## Finding the biaxial strain in the (111) plane that gives SiGe3C4 (P-43m) a chosen density

At what biaxial strain in the (111) plane does the density of SiGe3C4 (P-43m) reach 5.531 g/cm³, to within 0.030 g/cm³? We answer this with LDA calculations in GPAW. Calculations are available only at -3, -1.5, 0, +1.5 and +3 %, so the answer has to be one of these settings.

Starting at 0 %, we find 5.384 g/cm³. At present the result is too low. We know that stretching a crystal usually lowers its density, and this points towards -3 %. That setting gives 5.670 g/cm³. Fitting a straight line to the last two runs puts the target at about -1.5 %. We take -1.5 %, as close as we can get, and find 5.524 g/cm³. This is within the tolerance, so the search ends here.